## InAlN2 (P3m1): reaching a target formation energy by varying the share of In replaced by Sc

At which share of In replaced by Sc does the formation energy of InAlN2 (P3m1) reach -1.1937 eV/atom, within 0.0400 eV/atom? We answer this with calculations using MACE-MPA-0 in MACE 0.3.16. Settings in between cannot be run. The allowed settings are 0, 33.3, 66.7 and 100 %.

A first run at 100 % gives -1.5012 eV/atom.

The first run used the setting at one end of the range, and its result was too low. Only settings on one side of it are left. The next run uses 33.3 %. It gives -0.9043 eV/atom.

A linear estimate from the last two runs points to about 66 %. We take the nearest setting, 66.7 %. The result is -1.1966 eV/atom.

The result agrees with -1.1937 eV/atom within the tolerance. The search ends after three runs.